The question was which of 12 crystals of space group P-3m1 has an elastic constant C12 of 39.06 GPa, to within 3.00 GPa. I calculated the elastic constant C12 for one candidate at a time with rigid-ion Morse in LAMMPS. For each candidate, the volume per atom is known from earlier work, and I've listed it below.

| candidate | volume per atom (Å³) |
|---|---|
| Ba3ZrTi2O9 | 13.4 |
| Zr2GeO6 | 10.4 |
| Sr2Li2Mg2O5 | 11.7 |
| Sr3Ti2SnO9 | 12.5 |
| Ba2SrZrTi2O9 | 13.2 |
| BaSr2O3 | 18.2 |
| Ca2ZnO3 | 12.1 |
| Sr2CaO3 | 15.8 |
| Ba3ZrSn2O9 | 14.3 |
| BaSr2TiSn2O9 | 13.2 |
| Ba2SrO3 | 19.5 |
| BaSr2Sn3O9 | 13.7 |

Past results for crystals of space group P-3m1 show the volume per atom and elastic constant C12 moving in opposite directions for the most part, with a larger volume per atom generally meaning a lower elastic constant C12. That shaped the order of the search. Ba3ZrTi2O9 was calculated first and gave an elastic constant C12 of 108.00 GPa. Too high, so I moved to a crystal with a larger volume per atom, namely BaSr2O3 (18.2 Å³), which gave 39.00 GPa. With 39.00 GPa, BaSr2O3 is within range of 39.06 GPa, which ended the search after two runs.